## Tuning the volume per atom of KIn2PC (P4mm) by biaxial strain in the (110) plane

Goal: a volume per atom of 25.63 Å³ (within 0.05 Å³) for KIn2PC (P4mm), reached by changing the biaxial strain in the (110) plane. Calculations were done with PBE in VASP. Calculations could be set up at -2.25, -1.5, -0.75 and 0 % and at no other settings.

At 0 %, the first calculation gave 26.30 Å³. Because stretching a crystal usually gives it more volume and the last result was too high, the next setting followed directly: −0.75 %. Its run gave 25.97 Å³. From a linear estimate through the last two runs, the target lay at about −1.52 %. We ran the nearest available setting, −1.5 %, and got 25.64 Å³. The search ended at −1.5 %, where the value of 25.64 Å³ met the target.